This search runs through 11 crystals of space group P3m1 one by one. It stops at a band gap of 3.10 eV, within 0.07 eV. All calculations use PW91 in FLEUR MaX-R8.1. Before these calculations, each structure was relaxed with PBEsol.

The mean atomic mass of all candidates is already at hand:

\begin{tabular}{lr}
\hline
candidate & mean atomic mass (u) \\
\hline
InAuPd2 & 131.16 \\
Ta3VC2N2 & 80.73 \\
Al2SbAs & 62.66 \\
TaNbCN & 74.97 \\
Mn2TeS & 67.38 \\
NbCrC & 52.30 \\
Zn3Cd3Se5S & 80.02 \\
GaAlAs2 & 61.64 \\
ScAl3N4 & 22.74 \\
Al2AsP & 39.96 \\
MgZnCd2O4 & 47.31 \\
\hline
\end{tabular}

For crystals of space group P3m1, mean atomic mass and band gap tend to move in opposite directions. Earlier results show a higher mean atomic mass mostly paired with a smaller band gap. This steers the choice.

The search starts with Al2SbAs. The result is 0.37 eV. This undershoots. The search turns to ScAl3N4, whose mean atomic mass is lower at 22.74 u. The result is 3.09 eV. This is the crystal sought. The search ends.